Our question concerns CdSe (zinc blende): for which share of Cd replaced by Mg is its lattice parameter a equal to 6.1255 Å, within a tolerance of 0.0100 Å? We answer it by calculation, using the unnamed plane-wave code with HSE06. The available settings are limited to 0, 25, 50, 75 and 100 %, and the answer must be sought among these.

We begin at 25 % and obtain 6.0954 Å.

The result falls short of the target. With only one point, the right direction is unknown, so a second calculation follows at 50 %. It gives 6.0471 Å.

If we draw a straight line through the last two runs, it meets the target at roughly 9 %. We therefore take the nearest available setting, 0 %, and obtain 6.1440 Å.

No available setting gives a result within the tolerance. The neighbouring settings 0 % and 25 % give results on either side of the target of 6.1255 Å, yet both miss it. Of these, 0 % comes closest, with 6.1440 Å. Interpolating linearly between them, we would expect the target at about 10 %.